For KCl (rock salt), we look for the biaxial strain in the plane normal to [001] that gives a pressure of 0.69 GPa, accepting a deviation of 0.04 GPa. The runs are done with the unnamed code at the PBE level. Keep in mind that calculations are possible at -3, -2.5, -2, -1.5, -1, -0.5, +0.5, +1, +1.5, +2, +2.5 and +3 % and at no other settings.

The first run, at +1 %, gives -0.25 GPa. Known from physics: stretching a crystal lowers the pressure in it. With the current value too low, the search moves to -1 % and obtains 0.29 GPa. Drawing a straight line through the last two results, we expect the target near -2.48 %. The closest setting we can use is -2.5 %. It gives 0.81 GPa. A straight line through the last two runs reaches the target at about -2.15 %. The nearest available setting is -2 %, which gives 0.62 GPa. No available setting meets the tolerance. The target of 0.69 GPa falls between the results for the neighbouring settings -2.5 % and -2 %, yet both miss it by too much. Closest is -2 %, which gave 0.62 GPa. Interpolating linearly between the two results, the target would be reached at about -2.18 %.